Among 10 crystals of space group P3m1, one with a maximum zone-centre phonon frequency without LO shift of 230.7 cm⁻¹, within 20.0 cm⁻¹, is to be found. Candidates are calculated one by one with PBE in GPAW 26.7.0.

We already know the mean atomic mass of all candidates:

```
candidate	mean atomic mass (u)
Na3Li3Sb2	41.66
InBSbP	69.59
Zn3HgSe4	89.08
Ga2CS	45.88
CdPbS2	95.93
ScBN2	20.95
Ge5Sn3	89.91
AlInSbN	69.39
Na3Li3As2	29.95
BeCd2Te2Se	94.67
```

We can be guided by a trend seen before in crystals of space group P3m1: those with a higher mean atomic mass mostly have a lower maximum zone-centre phonon frequency without LO shift.

Starting with Na3Li3As2, we find a maximum zone-centre phonon frequency without LO shift of 329.9 cm⁻¹. We are above the target, so we move to Na3Li3Sb2, with a higher mean atomic mass of 41.66 u. Its result is 307.4 cm⁻¹. A straight line through the last two results puts the target at a mean atomic mass of about 81.58 u. Of the remaining crystals, Zn3HgSe4 comes nearest (89.08 u), and it gives 222.4 cm⁻¹. We have found the crystal we were looking for, which ends the search.